Maximum zone-centre phonon frequency without LO shift among crystals that contain indium

The aim is to identify, among 11 crystals that contain indium, a crystal whose maximum zone-centre phonon frequency without LO shift is 659.9 cm⁻¹ within 20.0 cm⁻¹. Calculations with SevenNet-l3i5 in SevenNet are performed on one candidate at a time. Earlier calculations provide the volume per atom of each candidate, as listed in the following table.

```
candidate             volume per atom (Å³)
In2Pt10CS (Pmmm)                      15.8
Ga2InAsP2 (Cm)                        23.6
TiIn3O6 (R3)                          12.8
Ga2InSb3 (Cmc2_1)                     31.9
Al4InN5 (R-3m)                         9.3
In4AsP3 (P-4m2)                       27.2
In5As4P (R3m)                         29.0
In2CdTe2Se2 (C2)                      34.1
ZnIn2GeO6 (R-3)                       11.6
Zn2AlInO5 (P6_3/mmc)                  11.8
InAg9SnSb (P4mm)                      19.6
```

Among crystals that contain indium, previous calculations indicate that a larger volume per atom generally accompanies a lower maximum zone-centre phonon frequency without LO shift. The search is directed accordingly. For Ga2InSb3, the first candidate, the maximum zone-centre phonon frequency without LO shift is found to be 180.0 cm⁻¹. As the result is too low, TiIn3O6 is chosen next, its volume per atom of 12.8 Å³ being smaller. It produces 469.8 cm⁻¹. Because this value is below the target, the next calculation concerns Al4InN5, whose volume per atom is smaller, at 9.3 Å³. It returns 882.2 cm⁻¹. The last two results, taken along a straight line, suggest a volume per atom near 11.2 Å³. Among those not yet calculated, ZnIn2GeO6 comes closest at 11.6 Å³. Its result is 643.7 cm⁻¹. This crystal thus satisfies the condition of the search, which ends here.